ZnSe (zinc blende): setting the band gap through the choice of pressure

The question is at which pressure the band gap of ZnSe (zinc blende) reaches 1.35 eV, within 0.01 eV. I approached it with PBEsol calculations in Elk 10.4.9. It should be said that the calculations are restricted to 0, 0.5, 1, 1.5 and 2 GPa.

At 0 GPa, the calculation gives 1.25 eV. With the first run at the end of the available range giving a value that is too low, all remaining settings lie on one side of it. Of these, 0.5 GPa is tried next and gives 1.27 eV.

A straight line through the last two runs reaches the target at about 2.50 GPa. The nearest available setting is 2 GPa, which gave 1.36 eV. This agrees with 1.35 eV within the tolerance, so no further runs are needed.